This search identifies, among 11 crystals of four elements, a crystal whose maximum zone-centre phonon frequency without LO shift equals 659.8 cm⁻¹ within 20.0 cm⁻¹, calculating one candidate at a time (PBEsol, VASP 6.6.1). The bulk modulus of each candidate is known from earlier calculations, as listed below.

```
candidate   structure  bulk modulus (GPa)
LiInCd2Se4      I-42m                40.8
Al2InSbN2       I-4m2               104.2
Cd4TeSe2S          Pm                50.4
MgHg2SeS2       I-4m2                55.9
NiPtSiGe         P4mm               176.5
Ni4CuAgSn2     P4/mmm               164.2
MgGa2GeN4        Pmm2               164.7
AlGa4As4P        Imm2                73.0
Sc2SnPbO6          R3               147.0
Sr2TiNbO6      P4/mmm               185.7
TaNbVC3          I4mm               319.5
```

Guided by earlier results, in which crystals of four elements with a higher bulk modulus mostly show a higher maximum zone-centre phonon frequency without LO shift, the search proceeds accordingly. For AlGa4As4P, the first candidate, the maximum zone-centre phonon frequency without LO shift is 411.8 cm⁻¹. Since the value lies below the target, we turn to MgGa2GeN4, whose bulk modulus is higher at 164.7 GPa. It gives 754.8 cm⁻¹. From a straight line through the last two points, the target lies at a bulk modulus near 139.3 GPa. We calculate Sc2SnPbO6 (147.0 GPa) and obtain 654.2 cm⁻¹. This crystal meets the target of 659.8 cm⁻¹, ending the search after three runs.